# Finding the biaxial strain in the (0001) plane at which Na2PdC2 (P-3m1) reaches a target strain normal to the plane

Using UPET with PET-OMat-S, we search for the biaxial strain in the (0001) plane that gives Na2PdC2 (P-3m1) a strain normal to the plane of -0.10 %, accepting any result within 0.02 % of this value. Within the present set of calculations, the setting can take only the values -2, -1, +1 and +2 %, and values in between are not accessible.

The first run, at -2 %, gives 0.22 %. As the current result is too high and a crystal that is stretched in a plane usually gets thinner across it, the search continues on the side this indicates, with -1 %. That run gives 0.11 %. A straight line through the last two runs reaches the target at about +0.9 %. The nearest available setting is +1 %, and there the calculation gives -0.09 %. With this value inside the tolerance, the search is complete after three runs.

The complete sequence of runs, from the first to the last, is given in the following table.

```
strain (%)  normal strain (%)
-2                       0.22
-1                       0.11
1                       -0.09
```